Setting biaxial strain in the (010) plane so that Al3Ga3P4N2 (Cm) has the wanted density

Question: at which biaxial strain in the (010) plane does the density of Al3Ga3P4N2 (Cm) reach 3.571 g/cm³, within 0.006 g/cm³? Answered with SevenNet-0+D3(BJ) calculations in SevenNet. Only the settings -1.6, -0.8, 0, +0.8 and +1.6 % are open for runs.

At +0.8 % the calculation gives 3.517 g/cm³. The last result is too low, and stretching a crystal usually lowers its density. The next run therefore uses 0 % and gives 3.544 g/cm³.

A straight line through the last two runs reaches the target at about −0.80 %. Nearest available setting: −0.8 %, giving 3.572 g/cm³. This meets the target within the tolerance, and no further runs are needed.